# Screening crystals that contain oxygen by bulk modulus

The task is to find, among 11 crystals that contain oxygen, the one with a bulk modulus of 177.67 GPa within 4.00 GPa. Calculations with optPBE-vdW in VASP treat the candidates one by one. The following table gives the formation energy of each candidate from earlier calculations.

```
candidate          structure  formation energy (eV/atom)
BaSiO3      cubic perovskite                     -2.7067
ScIn2Cu3O6              C2/m                     -1.7114
Mg2GeSnO6                 R3                     -2.3085
Sc2InCu3O6              C2/m                     -2.1416
TaNbBi2O8                 P2                     -2.3985
NbAlO4              P2_12_12                     -3.0211
CO                 rock salt                      2.1005
SnPb3O6                   R3                     -1.3716
SrAgO2                P4/mmm                     -1.7110
InAgO2                  R-3m                     -1.2088
KLiTa2O6               Fm-3m                     -2.8422
```

The search relies on a trend from earlier results for crystals that contain oxygen: where the formation energy is higher, the bulk modulus is mostly lower.

The search starts with InAgO2, whose bulk modulus comes out at 108.41 GPa.

Too low. A candidate with a lower formation energy follows, namely NbAlO4 at -3.0211 eV/atom, and yields 201.25 GPa.

By a linear estimate, the target corresponds to a formation energy of about -2.5608 eV/atom. Of the candidates left, BaSiO3 with -2.7067 eV/atom comes closest and returns 178.74 GPa.

This crystal meets the target of 177.67 GPa, so no further candidate follows.